Question: which biaxial strain in the (0001) plane brings the density of Al2AsP (R3m) to 3.09 g/cm³, within 0.01 g/cm³? Method: r2SCAN+D3(BJ) in GPAW 26.7.0. The choice of setting is limited to -1, 0, +1 and +2 %.

The first calculation is done at +1 %. It gives 3.05 g/cm³. The value so far is too low. It is known that stretching a crystal usually lowers its density. The next setting is therefore 0 %. It gives 3.09 g/cm³. This is within the tolerance of the target. The search ends.